Looking among films with (100) faces for a given work function

Among 16 films with (100) faces, I want the one whose work function comes to 6.1 eV within 0.1 eV. The work function is calculated with PBEsol in Quantum ESPRESSO, candidate by candidate. From earlier calculations I already have the mean nearest-neighbour distance of each candidate:

\begin{tabular}{lrrr}
\hline
candidate & crystal structure & film & mean nearest-neighbour distance (Å) \\
\hline
TiCd(100) & P4/nmm & 5.7 Å & 2.74 \\
Sr4Sb2O(100) & I4/mmm & 12.3 Å & 2.81 \\
TiTa2C3(100) & C2/m & 6.6 Å & 2.13 \\
NiAs2(100) & Pnnm & 9.5 Å & 2.28 \\
Al2Ni(100) & C2/m & 18.9 Å & 2.49 \\
SrCu2Sb2(100) & P4/nmm & 9.1 Å & 2.70 \\
Si2GeC(100) & P-4m2 & 5.2 Å & 2.06 \\
SrRu2As2(100) & I4/mmm & 4.2 Å & 2.53 \\
TiMoN(100) & I-4m2 & 8.4 Å & 2.03 \\
Li4Mg(100) & C2/m & 20.5 Å & 2.87 \\
NiB(100) & Cmcm & 4.3 Å & 1.91 \\
PdSe2(100) & Pa-3 & 12.4 Å & 2.46 \\
IrO2(100) & rutile & 4.5 Å & 1.94 \\
NiPdGe2(100) & Pmn2\_1 & 3.5 Å & 2.44 \\
PdSeS(100) & Pca2\_1 & 11.5 Å & 2.27 \\
Ni5Pt(100) & C2/m & 12.2 Å & 2.47 \\
\hline
\end{tabular}

Earlier results for films with (100) faces show that those with a larger mean nearest-neighbour distance mostly have a smaller work function. I use this to choose the next candidate.

Run 1 is NiPdGe2(100), giving 4.9 eV.

Since the value is too low, I pick IrO2(100), whose mean nearest-neighbour distance is smaller at 1.94 Å. Result: 6.0 eV.

The search ends with IrO2(100) at 6.0 eV, in two runs.